**Finding a crystal with the wanted effective hole mass among sheets that contain germanium**

This search covers 10 sheets that contain germanium. The goal is an effective hole mass of 0.285 mₑ within 0.060 mₑ, and we calculate candidates one at a time using rev-vdW-DF2 in VASP.

The table below lists the minimum direct gap for each candidate, taken from earlier calculations.

| candidate | form | minimum direct gap (eV) |
|---|---|---|
| GeI2 | 4 layers | 2.024 |
| Ge3Sb2O9 | 2 layers | 3.511 |
| Ge2Sn2TeS3 | single layer | 0.893 |
| GeO | 2 layers | 1.572 |
| GeSnS2 | 3 layers | 0.984 |
| GeSnBi4Te8 | 2 layers | 0.551 |
| GeH | 2 layers | 0.902 |
| GeSnSb4Te8 | single layer | 0.782 |
| Ge2PBr | 2 layers | 1.187 |
| Ge5Sn3Se4S4 | 2 layers | 0.522 |

Earlier results for sheets that contain germanium show that those with a larger minimum direct gap mostly have a larger effective hole mass, which helps choose where to look next.

We start with GeO, which gives an effective hole mass of 1.687 mₑ. The result is too high, so the next minimum direct gap should be smaller. Ge5Sn3Se4S4 has 0.522 eV. It gives 0.309 mₑ. This crystal meets the requirement, which finishes the search after two runs.